**Screening crystals that contain silicon for a target effective hole mass**

We have 9 crystals that contain silicon and want one whose effective hole mass is 2.08 mₑ, give or take 0.07 mₑ. The effective hole mass is calculated with SIESTA 5.4.2 at the LDA level, one crystal at a time. A separate method, PBE, was used to relax the crystal structures before these calculations were run.

Before we begin, it helps to look at the minimum direct gap of each candidate, known from earlier calculations.

| candidate | structure | minimum direct gap (eV) |
|---|---|---|
| TiSiC2 | P6_3mc | 0.96 |
| ZnSiO3 | R-3 | 3.87 |
| ZnSi2SnO7 | C2 | 2.92 |
| MgZnSi2O6 | Pmc2_1 | 4.45 |
| ZrHfSi2O8 | I-4m2 | 4.81 |
| CdSi2SnO7 | C2 | 2.57 |
| ZrSi4GeN8 | Pm | 2.47 |
| Si6SnC7 | R3m | 2.33 |
| Si3Ge | P3 | 0.59 |

Among crystals that contain silicon, a larger minimum direct gap has mostly gone with a larger effective hole mass in earlier results, and this helps us decide what to try next.

1. The first candidate is MgZnSi2O6. Its effective hole mass comes out as 3.69 mₑ.
2. That is too high, so we pick a crystal with a smaller minimum direct gap: ZrSi4GeN8, whose minimum direct gap is 2.47 eV. It gives 1.17 mₑ.
3. A straight line through the last two results puts the target at a minimum direct gap of about 3.19 eV. Of the crystals left, ZnSi2SnO7 comes nearest, with 2.92 eV, and it gives 2.10 mₑ.

That falls within the tolerance, so the search among the crystals is complete.